To locate the share of Sn replaced by Ti at which SnO2 (Pa-3) attains a volume per atom of 10.701 Å³ within 0.100 Å³, we performed PBE calculations in CP2K at several settings. Runs are available at 0, 25, 50, 75 and 100 % and at no other setting.

A first calculation at 25 % gives a value of 11.268 Å³. This value is too high, and since a single run does not show which way to go, a second run is made at 75 %. It gives 10.265 Å³. A linear estimate based on the two latest runs puts the target near 53 %. Running at 50 %, the nearest available setting, we obtain 10.761 Å³. The target of 10.701 Å³ is thus met within the tolerance, which concludes the search.

The complete sequence of runs, from the first to the last, is given in the following table.

```json
[
  {"share replaced (%)": 25, "volume per atom (Å³)": 11.268},
  {"share replaced (%)": 75, "volume per atom (Å³)": 10.265},
  {"share replaced (%)": 50, "volume per atom (Å³)": 10.761}
]
```